Search over pressure for a wanted volume per atom of PdPtSe4 (P2_1/c)

At which pressure does the volume per atom of PdPtSe4 (P2_1/c) reach 21.9 Å³ within 0.1 Å³? Determined by calculations with rev-vdW-DF2 in VASP. Runs are possible only at 0, 0.5, 1, 1.5 and 2 GPa.

The first run, at 0 GPa, gives 22.3 Å³.

The result is too high, and pressure lowers the volume per atom. The search therefore continues with 0.5 GPa, giving 21.9 Å³.

That matches 21.9 Å³ within tolerance, and the search stops here, after two runs.